# Adjusting the volume per atom of HgSe (zinc blende) by share of Hg replaced by Zn

Using LDA in GPAW, we look for the share of Hg replaced by Zn at which HgSe (zinc blende) reaches a volume per atom of 27.948 Å³, allowing a deviation of 0.300 Å³. Runs exist for 0, 25, 50, 75 and 100 % and for no other settings, so the question has to be answered on this grid.

The first run, at 100 %, gives 21.439 Å³. Since the first run, made at the end of the range, gave a value that was too low, every setting that could raise it lies on the same side. We take 50 % next and find 24.515 Å³.

The change was in the right direction, yet too small. Going further, to 25 %, gives 26.187 Å³. We continue in the same direction to 0 %, since the last step did not go far enough, and obtain 27.980 Å³. Since this lies within the tolerance, no further runs are needed. In total the search took four runs.